**Selecting a crystal with a set density from crystals that contain copper**

Which of 13 crystals that contain copper has a density of 6.4 g/cm³, within 0.2 g/cm³? Candidates are calculated one at a time with SevenNet-l3i5 in SevenNet. The mean atomic mass is available for all candidates beforehand:

```
candidate             mean atomic mass (u)
Cu2HgGeS4 (I-42m)                    66.07
CsCu3O2 (P-3m1)                      59.26
Cu2Ge (antifluorite)                 66.57
Cu2Te (antifluorite)                 84.90
Ti4Al3CoCu8 (P4/mmm)                 52.48
NiCu (R-3m)                          61.12
Cu2AuSn (Heusler)                   110.69
NbMnCo3Cu3 (P-4m2)                   64.41
Co3Ni3Cu2 (P-4m2)                    60.00
TaCo2Cu (P4/mmm)                     90.59
SmCuSn (P6_3mc)                     110.87
Ni2CuSn (Heusler)                    74.91
LaGdCuO4 (Cmmm)                      60.53
```

Among crystals that contain copper, earlier results show that a higher mean atomic mass mostly goes with a higher density. This guides the choice of candidates.

The first candidate is SmCuSn, with a density of 8.1 g/cm³.

This is too high, so the next candidate has a lower mean atomic mass: TaCo2Cu, with 90.59 u. It gives 12.1 g/cm³.

The result for TaCo2Cu moved away from the target, against the rule of thumb, so mean atomic mass is not all that counts. The search continues. To lower the result, Ti4Al3CoCu8 is tried, with a lower mean atomic mass of 52.48 u. It gives 6.4 g/cm³.

This crystal is the match, found after three runs.